Which of the crystals of space group R3m has the wanted minimum direct gap

There are 14 crystals of space group R3m to choose from. We want one with a minimum direct gap of 0.395 eV, give or take 0.060 eV. We calculate one candidate at a time with LDA in Elk. The relaxation of the structures was done beforehand, with PBEsol.

The mean atomic mass of each candidate is already known. It is listed below.

```
candidate  mean atomic mass (u)
AlInP2                     50.9
GeSe                       75.8
SiPbC2                     64.8
AlInAs2                    72.9
Mg2AsI                     62.6
GeS                        52.3
ZnInPS                     60.8
MgPbSeS                    85.6
SiSnC2                     42.7
CsGeCl3                    62.4
GaAlSb2                    85.1
MgGeSeS                    52.0
CdZnS2                     60.5
GaAlP2                     39.7
```

I used a trend from earlier results for crystals of space group R3m. In these, a higher mean atomic mass mostly comes with a smaller minimum direct gap. We start with ZnInPS. The result is 0.593 eV. The value is too high, so the next crystal needs a higher mean atomic mass. We try SiPbC2 (64.8 u) and get 0.845 eV. With SiPbC2, we got further from the target. This does not fit the rule of thumb. The mean atomic mass is only part of the story. The search continues. Since the result is too high, we look for a higher mean atomic mass. GeSe has 75.8 u. Its result is 0.284 eV. A straight line through the last two results puts the target at a mean atomic mass of about 73.6 u. Of the crystals left, AlInAs2 comes closest, at 72.9 u. It gives 0.385 eV. This result is within the tolerance, so the search is over. This is the crystal we wanted.